We have 12 crystals of space group R3m that contain antimony and want one whose lattice thermal conductivity at 300 K is 9.3 W/(m K), give or take 0.7 W/(m K). The lattice thermal conductivity at 300 K is calculated with the unnamed plane-wave code at the PBEsol level, one crystal at a time.

Earlier calculations give the transverse speed of sound for every candidate, as shown here.

| candidate | transverse speed of sound (km/s) |
|---|---|
| Ga7Sb3As4 | 2.5 |
| In5Sb4As | 1.9 |
| Ga4SbAs2P | 2.7 |
| B7Sb2As2P3 | 5.0 |
| Ga7Sb2As2P3 | 2.9 |
| Al5Sb4As | 2.7 |
| Al7Sb2As2P3 | 3.3 |
| Ga5SbAs3P | 2.7 |
| AlGaIn2Sb4 | 2.1 |
| AlIn4Sb5 | 2.0 |
| Al5Sb3P2 | 3.0 |
| AlGa2In2Sb5 | 2.1 |

For crystals of space group R3m that contain antimony, earlier results suggest that the lattice thermal conductivity at 300 K is mostly higher where the transverse speed of sound is higher. This is our guide in choosing the next candidate.

1. The search starts with AlGa2In2Sb5, for which we obtain 10.3 W/(m K).
2. We are above the target, so we go to AlIn4Sb5, whose transverse speed of sound is lower at 2.0 km/s. This gives 9.7 W/(m K).

This is within the tolerance, so this crystal is the one we were looking for.